# Candidates for a given formation energy from crystals that contain silicon

This search covers 11 crystals that contain silicon. The target is a formation energy of -0.9851 eV/atom, within 0.0800 eV/atom. PBEsol calculations in VASP are run for one candidate at a time.

The table below gives the mean nearest-neighbour distance of each candidate, taken from earlier calculations.

| candidate | structure | mean nearest-neighbour distance (Å) |
|---|---|---|
| La2Sc2Si3 | P-6m2 | 2.6773 |
| CoNi2AuSi4 | Pm | 2.2919 |
| ZrHf3Si2N2 | Pm | 2.2949 |
| Ni3PdSi4 | Pm | 2.2984 |
| ZrNi2PdSi4 | Pm | 2.3655 |
| Co3NiSi8 | R-3m | 2.2833 |
| Ti2WSiO8 | Pm | 1.8598 |
| Si2Ge3Sn3 | Cm | 2.5231 |
| ZnSiSb2 | P4/mmm | 2.9879 |
| SiSn3O8 | Immm | 1.9046 |
| Hf2SiC | P4/mmm | 2.4823 |

Earlier results for crystals that contain silicon show that those with a larger mean nearest-neighbour distance mostly have a higher formation energy. This trend guides the choice of candidates.

First, ZrNi2PdSi4 is calculated. The result is -0.5530 eV/atom.

This is too high. A crystal with a smaller mean nearest-neighbour distance is next: Co3NiSi8, with 2.2833 Å. It gives -0.5730 eV/atom.

The target is lower than this result. A candidate with a smaller mean nearest-neighbour distance is therefore chosen. SiSn3O8, at 1.9046 Å, gives -1.9519 eV/atom.

The search ends here without a match. The results so far and the search rule place the wanted crystal at a mean nearest-neighbour distance between 1.9046 Å and 2.2833 Å. None of the untried candidates has a mean nearest-neighbour distance in that range. The closest result was that of Co3NiSi8, at -0.5730 eV/atom.